Using RPBE in VASP 6.6.1, I look for the strain along [0001] under uniaxial stress at which the density of Ti2GeC (P6_3/mmc) equals 5.463 g/cm³, within 0.004 g/cm³. For this exercise, runs are possible at -1.5, -0.75, 0, +0.75 and +1.5 % only.

Starting at 0 %, I obtain 5.445 g/cm³.

With the value too low, I look at what we know: stretching a crystal usually lowers its density. This points me to −1.5 %, and that run gives 5.486 g/cm³.

By a straight line through the two most recent points, the target lies at about −0.66 %. At −0.75 %, the closest setting I can use, I get 5.465 g/cm³.

This is close enough. The answer is −0.75 %, with 5.465 g/cm³.